Picking one of the crystals that contain aluminium by its band gap

The question was which of 12 crystals that contain aluminium had a band gap of 1.69 eV, within 0.20 eV. I calculated the band gap for one candidate at a time with G0W0@PBE in VASP 6.6.1. The geometries came from an earlier relaxation with PBE. I already had the mean atomic mass for all candidates:

```
candidate    structure  mean atomic mass (u)
Al2BAs2P          Imm2                    41
AlGa2InO6           R3                    38
LaAl3O6             R3                    32
Al2Ga4Sb3P3         Cm                    66
Ti2AlNi2P          R3m                    45
Sc2AlInN4         P2/m                    36
Sc2AlInO6           R3                    33
AlGa3As2P2         R3m                    56
Ti2AlPt2P          R3m                    91
Ti2AlPd2P          R3m                    61
AlGa3P4             Cm                    45
Ga3AlAs4          Amm2                    67
```

For crystals that contain aluminium, a higher mean atomic mass had mostly gone with a smaller band gap in earlier results. I chose candidates with that in mind.

The search began with LaAl3O6, for which I got 6.57 eV.

Since the value was too high, I went for Ga3AlAs4, with a higher mean atomic mass of 67 u. It came out at 1.12 eV.

A linear estimate from the previous two results put the target at a mean atomic mass near 63 u. Next was Ti2AlPd2P, whose mean atomic mass of 61 u was the closest left, and it came out at 0.78 eV.

The step to Ti2AlPd2P led away from the target, against expectation, so the mean atomic mass did not tell the whole story. The search continued. Since the value was too low, I went for AlGa3As2P2, with a lower mean atomic mass of 56 u. It came out at 1.73 eV.

With this crystal inside the tolerance, the search was complete after four runs.